Finding a chosen ionisation energy among films with (100) faces

Which of these 10 films with (100) faces has an ionisation energy of 6.831 eV, within 0.100 eV? The ionisation energy is calculated with r2SCAN in VASP 6.6.1, one candidate at a time. For each candidate, the band gap is known from earlier calculations:

| candidate | crystal structure | film | band gap (eV) |
|---|---|---|---|
| Al3Ga2Sb5(100) | Imm2 | 6.5 Å | 0.269 |
| Si3GeSn2(100) | Imm2 | 6.1 Å, H-capped | 1.036 |
| SiGeO4(100) | Cmmm | 6.1 Å | 4.037 |
| BaSrF4(100) | P4/nmm | 8.4 Å | 6.313 |
| Al2O3(100) | C2/m | 11.5 Å | 5.283 |
| InHO2(100) | Pmn2_1 | 6.7 Å | 2.208 |
| KAuS(100) | Cmcm | 12.5 Å | 2.413 |
| ZnCdHgTe3(100) | Imm2 | 4.5 Å | 1.857 |
| CsAuBr3(100) | I4/mmm | 11.5 Å | 1.083 |
| HfSnO4(100) | C2/m | 10.5 Å | 2.440 |

Among films with (100) faces, a larger band gap has mostly gone with a higher ionisation energy in earlier results. That is a useful guide for picking the next candidate.

A first calculation for KAuS(100) yields an ionisation energy of 4.587 eV. To bring the value up, a crystal with a larger band gap is needed. BaSrF4(100), with a band gap of 6.313 eV, gives 6.793 eV. This crystal is within the tolerance, and the search is complete.